The aim is to find, among 13 crystals that contain yttrium, a crystal whose effective electron mass is 0.409 mₑ to within 0.040 mₑ. The effective electron mass was computed with PBE in Quantum ESPRESSO, one candidate at a time.

Below, the candidates are listed together with their minimum direct gap from earlier calculations.

```json
[
  {"candidate": "YScInN3", "structure": "P3m1", "minimum direct gap (eV)": 2.1},
  {"candidate": "YGa4N5", "structure": "Immm", "minimum direct gap (eV)": 0.6},
  {"candidate": "Y2ScInO6", "structure": "R3", "minimum direct gap (eV)": 3.8},
  {"candidate": "YScN2", "structure": "P3m1", "minimum direct gap (eV)": 2.1},
  {"candidate": "Y2Te2S", "structure": "P-6m2", "minimum direct gap (eV)": 1.5},
  {"candidate": "YSc2InN4", "structure": "P2/m", "minimum direct gap (eV)": 0.8},
  {"candidate": "YAlN2", "structure": "P-6m2", "minimum direct gap (eV)": 0.3},
  {"candidate": "LaYAlGaO6", "structure": "R3", "minimum direct gap (eV)": 4.6},
  {"candidate": "YInN2", "structure": "I4_1/amd", "minimum direct gap (eV)": 1.3},
  {"candidate": "YInN2", "structure": "P3m1", "minimum direct gap (eV)": 0.8},
  {"candidate": "YHF2", "structure": "P4/mmm", "minimum direct gap (eV)": 4.1},
  {"candidate": "Y4CdAs4S", "structure": "R3m", "minimum direct gap (eV)": 1.5},
  {"candidate": "LaYO3", "structure": "P3m1", "minimum direct gap (eV)": 4.5}
]
```

Earlier results for crystals that contain yttrium show that those with a larger minimum direct gap mostly have a larger effective electron mass. We use this to guide the choice of candidates.

We started with LaYAlGaO6, which gives 0.564 mₑ. Since the result is too high, we moved to a smaller minimum direct gap and calculated YHF2 (4.1 eV), obtaining 1.906 mₑ. The result for YHF2 moved away from the target, against the rule of thumb, so the minimum direct gap is not all that matters here. The search continues nonetheless. Since the result is too high, we moved to a smaller minimum direct gap and calculated YGa4N5 (0.6 eV), obtaining 0.383 mₑ. This crystal is the one we were looking for, and the search ends here.